We determine the pressure at which the mean nearest-neighbour distance of Mg2C3 (Pnnm) reaches 1.6516 Å within 0.0020 Å, using r2SCAN+rVV10 calculations in VASP 6.6.1. Calculations are available only at the following settings: 0, 3, 6 and 12 GPa.

The first run, at 0 GPa, gives 1.6688 Å. The current value is too high. Since pressure usually brings the atoms closer together, the next run uses 6 GPa and gives 1.6507 Å. This agrees with the target within the tolerance. The search ends after two runs.